Locating the thickness of a film with (11-20) faces at which GaAlP2 (P3m1) reached the desired ionisation energy

Calculations with PW91 in GPAW 26.7.0 were made to find at which thickness of a film with (11-20) faces the ionisation energy of GaAlP2 (P3m1) would come to 5.687 eV, with a tolerance of 0.009 eV. The crystal structures had been relaxed beforehand with PBE. No settings other than 3.9, 5.8, 7.8 and 9.7 Å could be used for the runs.

A first run was made at 3.9 Å. It gave 5.766 eV. The first run used the extreme setting at one end of the available range, and its value was already too high. Only settings on one side of it could therefore bring the value down, and the next run used 5.8 Å, which gave 5.688 eV. This lay within the tolerance of the target, and the search ended there after two runs.